Among 10 crystals of space group Pmc2_1 that contain oxygen, a crystal with a minimum direct gap of 2.35 eV is sought, within a tolerance of 0.10 eV. Each candidate is calculated in turn, with r2SCAN in VASP. The candidates and their known values of the mean atomic mass are listed below.

| candidate | mean atomic mass (u) |
|---|---|
| ZnGaNO | 41 |
| MgAlNO | 20 |
| MgZnO2 | 30 |
| AlCdNO | 42 |
| SrCaC2O6 | 25 |
| ZnInNO | 53 |
| LiInSnO4 | 43 |
| HgSnH2O4 | 48 |
| CdTiO3 | 42 |
| TaNbO5 | 51 |

The choice is guided by a trend seen in earlier results for crystals of space group Pmc2_1 that contain oxygen: where the mean atomic mass is higher, the minimum direct gap is mostly smaller.

Starting with ZnGaNO, the result was 1.64 eV.

The result falls short of the target. The next candidate is therefore SrCaC2O6, whose mean atomic mass is lower at 25 u. Its result was 5.50 eV.

The value lies above the target. The next calculation was for MgZnO2, which has a higher mean atomic mass (30 u), and the result was 2.65 eV.

The search ends here without a match. On the results so far and the rule that guided the search, the wanted crystal should have a mean atomic mass between 30 u and 41 u, yet none of the untried candidates falls in that range. The closest result was that of MgZnO2, at 2.65 eV.